The density of Si4GeSnC4 (P3m1) is to be brought to 4.38 g/cm³, within 0.01 g/cm³, by adjusting the biaxial strain in the (11-20) plane. Each run is a GFN1-xTB calculation in tblite 0.8.0. Runs can be performed only at -1.6, -0.8, 0, +0.8 and +1.6 %.

At -0.8 %, the starting point, the result is 4.41 g/cm³.

The last value was too high, and stretching a crystal usually lowers its density. Accordingly, +0.8 % is tried next and yields 4.31 g/cm³.

Drawing a straight line through the two latest results gives roughly -0.32 %. The run is made at 0 %, the nearest available, and returns 4.36 g/cm³.

The search ends without a setting within the tolerance. Neighbouring settings -0.8 % and 0 % give results on either side of 4.38 g/cm³. Of these, 0 % is closer, with 4.36 g/cm³. Interpolating linearly places the target at about -0.32 %.